This section locates the strain along [0001] under uniaxial stress at which the calculated minimum direct gap of Zn3CdTe4 (P3m1) equals 0.887 eV, within 0.005 eV. All runs use PBE+D4 in VASP 6.6.1. Only the settings 0, +0.5, +1 and +1.5 % are admissible for the calculations.

The search begins at 0 %, with a result of 0.918 eV.
The first run used a setting at one end of the available range and gave a value above the target, so only settings on one side remain. The next run, at +1 %, gives 0.853 eV.
From a straight line through the last two runs, the target lies near +0.48 %. Running at the nearest setting, +0.5 %, yields 0.887 eV.
The result is close enough to the target of 0.887 eV, so no further runs are needed.

The runs, in the order carried out, are collected in the following table.

| strain (%) | minimum direct gap (eV) |
|---|---|
| 0 | 0.918 |
| 1 | 0.853 |
| 0.5 | 0.887 |